Goal: find, among 10 crystals that contain arsenic, one with a maximum zone-centre phonon frequency without LO shift of 418.11 cm⁻¹ (±20.00 cm⁻¹). Each candidate is calculated in turn with PBEsol in VASP. The mean nearest-neighbour distance of every candidate is already known from previous calculations:

| candidate | structure | mean nearest-neighbour distance (Å) |
|---|---|---|
| Al2Ga2SbAs3 | Pm | 2.480 |
| GaIn3As2P2 | Pmm2 | 2.515 |
| AlIn2AsP2 | Imm2 | 2.441 |
| In2BAsP2 | I-4m2 | 2.332 |
| Ca2As2O7 | C2/m | 1.810 |
| CaMg2BiAs | P3m1 | 2.816 |
| Al4SbAs3 | P3m1 | 2.487 |
| Al2Ga2InAs5 | R3m | 2.469 |
| Al3GaAs3P | R3m | 2.422 |
| HfCdAs2O8 | I-4m2 | 1.793 |

Among crystals that contain arsenic, those with a larger mean nearest-neighbour distance have mostly had a lower maximum zone-centre phonon frequency without LO shift in earlier results. That guides which candidate to try.

First candidate CaMg2BiAs, result 258.85 cm⁻¹.

Fell short. Next, GaIn3As2P2, whose mean nearest-neighbour distance is smaller at 2.515 Å, gives 325.45 cm⁻¹.

Too low. A smaller mean nearest-neighbour distance should help, so the next candidate is In2BAsP2, with a mean nearest-neighbour distance of 2.332 Å. It gives 574.54 cm⁻¹.

Linear estimate: the target sits at a mean nearest-neighbour distance near 2.447 Å. Of the remaining candidates, AlIn2AsP2 (2.441 Å) is closest, giving 416.77 cm⁻¹.

It matches 418.11 cm⁻¹, which ends the search after four runs.